Finding the pressure at which AlGa (P4/mmm) reaches a given density

At which pressure does the density of AlGa (P4/mmm) come to 4.801 g/cm³, within 0.030 g/cm³? This is found out here by a series of calculations with rVV10, carried out in VASP 6.6.1. The choice of settings is limited, since a run can be set up only at 0, 2, 4, 6 and 8 GPa.

To begin with, a calculation is made at 0 GPa. It gives 4.538 g/cm³.

So far the result is too low. It is known that pressure raises the density. Accordingly, 4 GPa is tried next, and 4.819 g/cm³ is obtained.

This is within the tolerance, so the search is complete.

If the runs are interpolated, exactly 4.801 g/cm³ would be reached at about 3.74 GPa.